Among 10 crystals of three elements, a crystal with a mean nearest-neighbour distance of 2.75 Å within 0.03 Å is sought. The mean nearest-neighbour distance is obtained for one candidate after another from vdW-DF-C09 calculations in SIESTA 5.4.2. For all candidates, the mean atomic mass is available in advance, as given in the following table.

```
candidate  structure  mean atomic mass (u)
Ge4PbS5       I4/mmm                 65.80
TaNbW4          Cmme                168.20
Ni3Pt3P2       P-4m2                102.91
LiAlO2      P6_3/mmc                 16.48
Si2GeSn        P-4m2                 61.88
LuInAu2      Heusler                170.93
Ga3InSb4         R3m                101.38
GeSnS2        Pmn2_1                 63.86
Sc2GaN3        P-3m1                 33.61
AlInTe2       I4/mcm                 99.25
```

Within crystals of three elements, earlier results show a larger mean nearest-neighbour distance for most of those with a higher mean atomic mass. This serves as a guide in choosing among the candidates.

The search begins with Ge4PbS5. Its mean nearest-neighbour distance is calculated as 2.63 Å. To raise the result, the next crystal has a higher mean atomic mass: Ga3InSb4, at 101.38 u. Its calculation gives 2.69 Å. Since the result falls short of the target, the next candidate should have a higher mean atomic mass. This is Ni3Pt3P2 (102.91 u), which gives 2.50 Å. The calculation for Ni3Pt3P2 runs against the rule of thumb, moving the result away from the target. Other influences besides the mean atomic mass must be present. The search continues. To raise the result, the next crystal has a higher mean atomic mass: TaNbW4, at 168.20 u. Its calculation gives 2.73 Å. This is the crystal that was sought, and the search ends.